The question is which of 8 crystals of space group R-3m that contain silicon has a density of states near the Fermi level of 0.884 states/eV per atom, within 0.010 states/eV per atom. The density of states near the Fermi level is calculated for one candidate at a time with revTPSS in VASP. Structural relaxation had been performed separately, with r2SCAN, before the values reported here were computed.

The mean atomic mass is already known for each candidate and is listed in the following table.

| candidate | mean atomic mass (u) |
|---|---|
| TaNbSi2 | 82.51 |
| NbMoSi2 | 61.26 |
| Mo2SiC | 58.00 |
| NbVSi2 | 50.00 |
| Nb2SiC | 56.48 |
| Hf5Si4N | 101.88 |
| V2SiC | 35.49 |
| NbWSi2 | 83.23 |

Among crystals of space group R-3m that contain silicon, earlier results indicate that a higher mean atomic mass mostly goes with a lower density of states near the Fermi level. The search uses this as a guide.

For NbWSi2, the first candidate, the result is 0.746 states/eV per atom. To bring the result up, a candidate with a lower mean atomic mass is needed. The next calculation is for NbMoSi2, with a mean atomic mass of 61.26 u, and gives 0.879 states/eV per atom. This satisfies the tolerance, so the crystal is the one sought. The search required two runs in total.